Calculations with PBEsol in ABINIT 10.8.3 were used to find the pressure at which the maximum zone-centre phonon frequency without LO shift of KBr (CsCl type) is 134 cm⁻¹, within 4 cm⁻¹. There are no runs outside 0, 2, 4 and 8 GPa, so intermediate settings cannot be checked.

The initial calculation at 2 GPa gives 115 cm⁻¹.

That is too low, and one run does not show which direction helps, so I ran 0 GPa as well: 90 cm⁻¹.

The last two runs, joined by a straight line, reach the target at roughly 3.5 GPa. At 4 GPa, the nearest possible setting, the result is 134 cm⁻¹.

That is within the tolerance of the target, so the search stops here after three runs.